Lattice parameter c of SiS2 (P3_221) as a function of pressure

A series of r2SCAN calculations with the unnamed code was used to identify the pressure at which the lattice parameter c of SiS2 (P3_221) comes to 6.771 Å, within 0.010 Å. Calculations are available only at the following settings: 0, 1.5, 3 and 4.5 GPa.

At 1.5 GPa, the calculation gives 6.753 Å. It is known that pressure usually shortens the lattice parameters. As the value so far was too low, the search moved to 0 GPa, where the result was 6.805 Å. Neither 0 GPa nor 1.5 GPa, although adjacent and bracketing the target of 6.771 Å, yields a result within the tolerance. The closest is obtained with 1.5 GPa, at 6.753 Å. A linear estimate between the two results gives about 1.0 GPa for the point at which the target would be met.